**V (bcc): pressure required for a target Fermi velocity**

For V (bcc), the aim is a Fermi velocity of 4.13 ×10⁵ m/s, within 0.02 ×10⁵ m/s, by adjusting the pressure. Each run is calculated with PW91 in Elk. All structures used here had previously been relaxed with PBE. No settings other than 0, 5, 10 and 20 GPa were accessible to the calculations.

The initial run at 0 GPa yields 3.90 ×10⁵ m/s. The value from the first run, made at an extreme setting, lies below the target. With the search thus confined to one side, 10 GPa follows and gives 4.13 ×10⁵ m/s. With this value inside the tolerance, no further runs are needed.